Searching crystals with the rock-salt structure for a target density of states near the Fermi level

Goal: find which of 8 crystals with the rock-salt structure comes to a density of states near the Fermi level of 0.76 states/eV per atom, within 0.03 states/eV per atom. I ran WC+SOC in Elk, one candidate after another. The crystal structures were relaxed with PBEsol before these calculations.

This table gives the mean atomic mass of each candidate, known before the search.

\begin{tabular}{lr}
\hline
candidate & mean atomic mass (u) \\
\hline
LaTe & 133 \\
ScN & 29 \\
RhTe & 115 \\
LuN & 94 \\
TiC & 30 \\
MnTe & 91 \\
HfC & 95 \\
TaC & 96 \\
\hline
\end{tabular}

In earlier results for crystals with the rock-salt structure, the density of states near the Fermi level is mostly higher when the mean atomic mass is higher. This trend guides the choice. First candidate: ScN, with 0.03 states/eV per atom. Below the target, so I went to a higher mean atomic mass. RhTe (115 u) gives 0.74 states/eV per atom. That matches the target of 0.76 states/eV per atom within the tolerance, so this crystal is the one, found after two runs.